Crystals that contain silicon: looking for a given minimum direct gap

Using LDA (VWN) in FLEUR MaX-R8.1, we calculate the minimum direct gap of candidates from a set of 8 crystals that contain silicon, one at a time, until one lies within 0.04 eV of 0.74 eV. The crystal structures had been relaxed with r2SCAN+D3(BJ) before these calculations. Each candidate comes with a known mean atomic mass, listed below.

```
candidate,structure,mean atomic mass (u)
SiH,P-3m1,14.55
SiS2,CdI2 type,30.74
SiSe2,CdI2 type,62.01
SiO2,CdI2 type,20.03
SiSeS,P2/m,46.37
SiS2,P4_2/nmc,30.74
GeSiC2,P-6m2,31.18
SiSe2,Ibam,62.01
```

The choice is guided by what earlier results show for crystals that contain silicon: where the mean atomic mass is higher, the minimum direct gap is mostly smaller.

Our first candidate, SiS2 (CdI2 type), gives a minimum direct gap of 1.83 eV.

Too high. We pick SiSeS, whose mean atomic mass is higher at 46.37 u, and obtain 0.72 eV.

This crystal meets the target of 0.74 eV within the tolerance, so we stop after two runs.